Among 10 crystals that contain vanadium, we searched for one with a volume per atom of 11.29 Å³, within 0.30 Å³, calculating the volume per atom with PBEsol in the unnamed plane-wave code for one candidate at a time.

The mean atomic mass, already known for every candidate, is listed in the following table.

| candidate | structure | mean atomic mass (u) |
|---|---|---|
| VMo2 | I4/mmm | 80.9 |
| TaVO4 | Pmn2_1 | 49.3 |
| V2O5 | C2/c | 26.0 |
| ZrTaV4 | Pmma | 79.3 |
| LuVAg | I4mm | 111.3 |
| Ti2VWSi4 | Pmm2 | 55.4 |
| VCr2As2I2 | C2/m | 79.8 |
| VCo6Ge6 | P6/mmm | 64.6 |
| HfVO4 | Cmmm | 48.9 |
| VNi4Mo | Pmmn | 63.6 |

Previous results on crystals that contain vanadium showed the mean atomic mass and the volume per atom mostly rising together, those with a higher mean atomic mass having a larger volume per atom. This guided the search.

We began with VCo6Ge6, which gave 12.34 Å³.

As the result was too high, Ti2VWSi4 followed, with a lower mean atomic mass of 55.4 u. It gave 14.10 Å³.

With Ti2VWSi4, the result moved in the wrong direction, which indicated that the mean atomic mass was not all that counted. Further candidates were calculated. Since the value exceeded the target, the next candidate was chosen with a lower mean atomic mass. The calculation for HfVO4 (48.9 u) yielded 11.09 Å³.

The search among crystals ended here, as this candidate matched the target within the tolerance.